The task: find which of 10 point defects in crystals that contain oxygen reaches a change in volume per atom of 25.260 %, within 0.200 %, calculating one candidate at a time with PBEsol in the unnamed plane-wave code.

The table lists the distance to the site's neighbours of each candidate from earlier calculations.

| candidate | crystal structure | defect | mean distance to neighbours (Å) |
|---|---|---|---|
| Ba3In2O5F2 | I4/mmm | Pb-doped, cell of 24 atoms | 2.202 |
| CsTe2O6 | R-3m | Se-doped, cell of 36 atoms | 2.010 |
| SrSnO3 | Imma | 4.17% P | 2.375 |
| TaGaO4 | P2/c | P-doped, cell of 24 atoms | 2.138 |
| Al2O3 | R-3c | Cr-doped, cell of 40 atoms | 1.966 |
| ZnCdO2 | R-3m | 25% Cl | 2.795 |
| BaNi2As2O8 | R-3 | Ir-doped, cell of 52 atoms | 1.867 |
| CrBO3 | R-3c | Sn-doped, cell of 40 atoms | 2.067 |
| AlGa2InO6 | R3 | Cd-doped, cell of 40 atoms | 2.190 |
| Ti5VO10 | Amm2 | 10% N | 1.983 |

Among point defects in crystals that contain oxygen, a larger distance to the site's neighbours mostly goes with a larger change in volume per atom, according to earlier results. The search uses this. Calculated first, Ir-doped BaNi2As2O8 gives 0.478 %. That is too low, so a crystal with a larger distance to the site's neighbours comes next: ZnCdO2 with 25% Cl, with 2.795 Å. It gives 25.284 %. The search therefore ends here with the crystal sought.